Calculations (optB88-vdW, Quantum ESPRESSO 7.5) are used to find at which pressure the band gap of SrCaPI (Pmm2) equals 0.86 eV, to within 0.01 eV. Runs are possible only at the following settings: 0, 1.5, 3 and 4.5 GPa.

The first run is made at 0 GPa. Result: 0.71 eV. 3 GPa was chosen next, because the first run, made at one end of the range, had given a value that was too low and left settings on only one side. It gave 0.83 eV. The value moved toward the target without reaching it. At 4.5 GPa, further along, 0.86 eV is obtained. This falls within the tolerance, so no further settings were tried.